# Ta2Nb2SiC3 (R3m): reaching a set uniaxial stress by adjusting strain along [0001] under uniaxial stress

For Ta2Nb2SiC3 (R3m), I want to know at which strain along [0001] under uniaxial stress the uniaxial stress equals -3.02 GPa to within 0.30 GPa. I run MACE 0.3.16 with MACE-MPA-0 at a series of settings to find out. I have set up calculations at -1.5, -0.75, +0.75 and +1.5 % only. Settings between these values are not possible.

At -0.75 % I get -1.52 GPa.

The value so far was too high. Since more stretching needs more tensile stress, I moved to -1.5 %, on the side this points to, and obtained -2.98 GPa. This result lies within the tolerance, and I ended the search at this point.